We seek, among 10 crystals that contain tantalum, a crystal whose band gap is 1.885 eV, to within 0.200 eV. Candidates are calculated one after another with PBE in Quantum ESPRESSO. The structures used here come from an earlier relaxation with PBEsol.

For each candidate, the mean atomic mass is known in advance, as listed below.

| candidate | structure | mean atomic mass (u) |
|---|---|---|
| TaSi2Ge2C | P3m1 | 65.73 |
| LaTaPb2O6 | C2/m | 83.03 |
| TaAlO4 | C2/m | 45.32 |
| TaWMoP3 | Amm2 | 92.28 |
| Sr2ScTaO6 | C2/c | 49.71 |
| TaW4 | C2/m | 183.26 |
| TaV | CsCl type | 115.95 |
| Ta4NbP5 | P-6m2 | 97.16 |
| KLa2TaO6 | P2_1/c | 59.39 |
| LaY5Ta2O14 | C2/m | 53.15 |

Among crystals that contain tantalum, a higher mean atomic mass has in earlier results mostly gone together with a smaller band gap. The search draws on this tendency.

1. The search starts with Ta4NbP5. The result is 0.000 eV.
2. The result falls short of the target. We therefore turn to KLa2TaO6, whose mean atomic mass of 59.39 u is lower. Its value is 4.181 eV.
3. A straight line through the last two results puts the target at a mean atomic mass of about 80.13 u. Among the remaining candidates, LaTaPb2O6 comes nearest with 83.03 u, and it gives 1.926 eV.

This meets the target of 1.885 eV within the tolerance. The crystal sought has been found after three runs.